## Search of crystals of space group Cm for a crystal of given minimum direct gap

The aim is to find, among 14 crystals of space group Cm, a crystal with a minimum direct gap of 2.7 eV, to within 0.1 eV. Each candidate is calculated in turn with AM05 in SIESTA. The geometries come from an earlier relaxation with PBEsol. Each candidate's mean atomic mass is known in advance. The table gives it.

\begin{tabular}{lr}
\hline
candidate & mean atomic mass (u) \\
\hline
TaNbO5 & 50.55 \\
YAl2GaN4 & 33.58 \\
Cd5HgS6 & 79.58 \\
LiAgF2 & 38.20 \\
Ge2Bi2Te5 & 133.47 \\
Cd5Se2S3 & 81.62 \\
AlGaIn3P5 & 59.60 \\
ScAl2GaN4 & 28.08 \\
Mg3Cd3Se2S4 & 58.03 \\
Al2GaInN4 & 36.82 \\
Sc3Zn2Ga3CdO12 & 37.10 \\
Mg5Se2S3 & 37.56 \\
Cs4LiV2AgO8 & 54.77 \\
Si3Ge & 39.22 \\
\hline
\end{tabular}

For crystals of space group Cm, earlier results show mean atomic mass and minimum direct gap mostly moving in opposite directions: a higher mean atomic mass usually means a smaller minimum direct gap. I pick candidates accordingly.

The first candidate is Sc3Zn2Ga3CdO12, and its minimum direct gap comes out as 2.3 eV.

Too low. I pick ScAl2GaN4, with a lower mean atomic mass of 28.08 u, and get 3.3 eV.

A linear estimate places the target at about 33.49 u in mean atomic mass. Among the remaining crystals, YAl2GaN4 (33.58 u) is nearest. Its result is 2.7 eV.

It matches the target of 2.7 eV, and I stop after three runs.